The task is to find the pressure at which NiPdGe2 (P2_1/m) has a lattice parameter a of 5.609 Å, within 0.007 Å. The runs use HSE06 in the unnamed code. Runs can be done only at 0, 3, 6 and 12 GPa.

Run one is made at 0 GPa and gives 5.638 Å. Known from physics: pressure usually shortens the lattice parameters. With the current value too high, the search moves to 6 GPa and obtains 5.576 Å. The straight line through the last two points meets the target near 2.8 GPa. Next, then, is 3 GPa, with 5.607 Å. This is within the tolerance, so the search ends here.